Finding the share of B replaced by Al that gives BN (zinc blende) a chosen mean nearest-neighbour distance

For BN (zinc blende), we want the share of B replaced by Al that gives a mean nearest-neighbour distance of 1.70 Å within 0.02 Å. Calculations with rev-vdW-DF2 in CP2K settle this. Only the settings 0, 25, 50, 75 and 100 % are available for runs.

The search begins with a run at 75 %, which gives 1.75 Å. Too high so far, and with one point the direction is unknown. The run at 100 % gives 1.90 Å.

The last step went the wrong way, so we turn to 25 %, on the other side. It gives 1.64 Å. A straight line through the last two runs reaches the target at about 42 %. The nearest available setting is 50 %, which gives 1.70 Å. That is within the tolerance, which ends the search after four runs.

The following table gives each of these runs in turn, from first to last.

```
share replaced (%),mean nearest-neighbour distance (Å)
75,1.75
100,1.90
25,1.64
50,1.70
```